# A worked search: matching a target Young's modulus among crystals of space group R3m that contain sulfur

The task is to pick, from 11 crystals of space group R3m that contain sulfur, the one whose Young's modulus is 61 GPa within 1 GPa. We work through the candidates one by one, using Stillinger-Weber in LAMMPS.

From earlier calculations, we already know the mean nearest-neighbour distance of each candidate. They are listed here.

| candidate | mean nearest-neighbour distance (Å) |
|---|---|
| Zn3Hg2Se3S2 | 2.456 |
| Zn3Cd2TeS4 | 2.432 |
| Cd4Hg4Te3Se4S | 2.633 |
| Zn5Te2Se2S | 2.471 |
| ZnHgS2 | 2.387 |
| ZnHg4S5 | 2.472 |
| Cd2Hg5S7 | 2.532 |
| Zn5Te4S | 2.548 |
| ZnCd3Se3S | 2.488 |
| Hg5Te2Se2S | 2.648 |
| Cd5Te2Se2S | 2.639 |

When we look at earlier results for crystals of space group R3m that contain sulfur, a larger mean nearest-neighbour distance tends to go with a lower Young's modulus. That gives us a sensible way to choose.

To begin, we take Zn5Te2Se2S, which gives 94 GPa. To bring the value down toward the target, we try Hg5Te2Se2S, with a larger mean nearest-neighbour distance of 2.648 Å. The result is 44 GPa. To bring the value up toward the target, we try Cd2Hg5S7, with a smaller mean nearest-neighbour distance of 2.532 Å. The result is 75 GPa. We are above the target, so we go to Cd4Hg4Te3Se4S, whose mean nearest-neighbour distance of 2.633 Å is larger. This gives 55 GPa. We are below the target, so we go to Zn5Te4S, whose mean nearest-neighbour distance of 2.548 Å is smaller. This gives 71 GPa. The search is now finished, and it has not found the crystal we were after. From the rule behind the search and the values computed so far, the mean nearest-neighbour distance should fall between 2.548 Å and 2.633 Å. Checking the remaining candidates shows that none of them is in this range. The nearest result came from Cd4Hg4Te3Se4S, at 55 GPa.